# Crystals of three elements: search by minimum direct gap

We search 12 crystals of three elements for a minimum direct gap of 1.252 eV within 0.080 eV, running r2SCAN in GPAW for one candidate after another.

The table below lists the known mean atomic mass for every candidate.

```
candidate         structure  mean atomic mass (u)
SrMg2N2               P-3m1                 32.85
Si2CO6                   C2                 18.24
YSbO4              I4_1/amd                 45.78
Zn5PbS6                P3m1                 60.54
MgZn2O3               I-4m2                 33.84
ZnCd3Te4                 Cm                114.13
Si4GeC5                  Cm                 24.50
MgTiO3     cubic perovskite                 24.03
AlGa4Sb5               Imm2                 91.47
CsPt2S3                R-3m                103.21
ZrSO           half-Heusler                 46.43
Hf2TiO6               P-3m1                 55.65
```

Among crystals of three elements, a higher mean atomic mass has mostly gone with a smaller minimum direct gap in earlier results. The search uses this to pick candidates.

The first candidate is YSbO4, with a minimum direct gap of 3.232 eV. Above the target, so the search turns to a higher mean atomic mass. AlGa4Sb5, at 91.47 u, yields 0.708 eV. The value falls short. Zn5PbS6, with a lower mean atomic mass of 60.54 u, is tried next and gives 1.294 eV. The search therefore ends here, with this crystal as the one sought.